We searched for the share of Pb replaced by Ge that brought the formation energy of CdRh2Pb3 (Fmm2) to −0.24 eV/atom, within 0.01 eV/atom, using SevenNet-0 calculations in SevenNet. Runs could be carried out only at 0, 33.3, 66.7 and 100 %.

A first run was made at 33.3 %. It gave −0.15 eV/atom.

The value was above the target. Since a single run gave no direction, we tried 100 % next, which gave −0.38 eV/atom.

A straight line through the last two runs reached the target at about 59 %. The nearest available setting was 66.7 %, which gave −0.23 eV/atom.

The value fell within the tolerance around the target of −0.24 eV/atom, which ended the search.